Using GLLB-SC in GPAW, we look for the biaxial strain in the (10-10) plane that brings the minimum direct gap of ZnGeO3 (R3c) to 3.15 eV, within 0.03 eV. The calculations start from crystal structures that PBE has already relaxed. Here the calculation accepts only a few settings, namely -2, -1, 0, +1 and +2 %.

We begin at 0 %, which gives 2.92 eV. Too low. With only one run we lack a direction, so we calculate at +2 % and find 2.49 eV.

We fit a straight line to the last two runs and read off about -1.1 %. The run at -1 %, nearest to that, gives 3.06 eV. The last step goes the right way but not far enough, so we move on to -2 %. It gives 3.20 eV. The search ends without a match. Between the neighbouring settings -2 % and -1 % the result crosses 3.15 eV, yet both miss the tolerance. -2 % gives the nearest value, 3.20 eV, and the crossing lies at about -1.6 % by linear interpolation.